## Finding a crystal with a chosen density of states near the Fermi level among crystals that contain lanthanum

There are 11 crystals that contain lanthanum to choose from. We want one whose density of states near the Fermi level is 0.53 states/eV per atom, within 0.03 states/eV per atom, and we calculate one candidate at a time with SCAN in VASP. These results rest on structures relaxed with PBE, which is another method than the one used here.

We start from what is known. The following table lists the mean atomic mass of each candidate.

| candidate | structure | mean atomic mass (u) |
|---|---|---|
| LaTiAl2O6 | P-3m1 | 33.7 |
| LaMnPb2 | I4/mmm | 152.1 |
| La2ZnAg | P4/mmm | 112.8 |
| LaFeSe3 | cubic perovskite | 86.3 |
| LaFeS3 | cubic perovskite | 58.2 |
| LaMoN3 | P4mm | 55.4 |
| LaRuBi2O6 | R3 | 75.4 |
| LaFeTe3 | cubic perovskite | 115.5 |
| LaTi2BiO6 | R32 | 54.0 |
| LaTe | NiAs type | 133.3 |
| LaV2AgO6 | P4/mmm | 44.5 |

For crystals that contain lanthanum, earlier results suggest a pattern. Where the mean atomic mass is higher, the density of states near the Fermi level is mostly higher as well. We let this guide the search.

First in line is LaMoN3. The calculated density of states near the Fermi level is 0.08 states/eV per atom.

The value is below the target. We therefore choose La2ZnAg, which has a higher mean atomic mass of 112.8 u, and obtain 0.89 states/eV per atom.

From the last two points, a straight line gives a mean atomic mass of about 87.3 u for the target. We pick LaFeSe3, whose mean atomic mass of 86.3 u is nearest, and obtain 0.72 states/eV per atom.

Following the straight line through the last two results leads to a mean atomic mass near 56.7 u. The best match left is LaFeS3, at 58.2 u. Its value is 0.54 states/eV per atom.

We are now within the tolerance, so this is the crystal the search was meant to find.